**In search of the right biaxial strain in the (100) plane: the density of Si3Ge (P-4m2)**

For Si3Ge (P-4m2), I searched for the biaxial strain in the (100) plane that sets its density to 3.103 g/cm³, within 0.008 g/cm³, using Tersoff in LAMMPS 22 Jul 2025. Only the following settings could be computed: 0, +1.2, +2.4 and +3.6 %.

At 0 %, the result is 3.155 g/cm³.

So far the value was too high. It is well established that stretching a crystal usually lowers its density, so the next setting to try was +2.4 %, and it gave 3.052 g/cm³.

By a straight line through the last two points, the target should lie around +1.2 %. At +1.2 %, the nearest setting, the result is 3.103 g/cm³.

So +1.2 % does it, giving 3.103 g/cm³. The search needed three runs.